**A target minimum direct gap in crystals of four elements**

Out of 14 crystals of four elements, we want the one with a minimum direct gap of 0.708 eV, give or take 0.070 eV. Each candidate gets its own PBE+SOC run in SIESTA 5.4.2. The geometries here were relaxed with PBEsol first. These calculations used them as they were. Here's the mean atomic mass of each candidate. That part is known already.

| candidate | structure | mean atomic mass (u) |
|---|---|---|
| Mg6TeSe2S3 | Cm | 44 |
| Al2GaIn2N5 | R3m | 42 |
| Ga2In4As3P3 | Cm | 76 |
| AlGa3As3P | Pm | 61 |
| AlGa2As2P | P3m1 | 58 |
| YScAlN3 | Imm2 | 34 |
| MgGePN | P3m1 | 35 |
| Cs2Pb2Br3Cl3 | Pmmm | 103 |
| ScAl2In2N5 | R3m | 40 |
| Ga3InAs3P | Pm | 72 |
| Zr2SiGeO8 | P3 | 34 |
| AlGaSbAs | R3m | 73 |
| AlBSbAs | R3m | 59 |
| Ca6TeCN2 | P4/mmm | 41 |

Here is a useful trend. Among crystals of four elements, when the mean atomic mass is higher, the minimum direct gap is mostly smaller. Earlier results show this. We follow it. Start with AlBSbAs. It comes out at 1.258 eV. The value is too high, so we move to a higher mean atomic mass. We take Ga3InAs3P (72 u) and get 0.275 eV. From the last two points, a straight line gives a mean atomic mass of roughly 66 u. AlGa3As3P is closest among the rest, at 61 u. We get 0.969 eV. That was three runs in total. Put the results next to the search rule and we get a window for the mean atomic mass, from 61 u to 72 u. None of the untried crystals fits in that window. The nearest value we saw was for AlGa3As3P: 0.969 eV.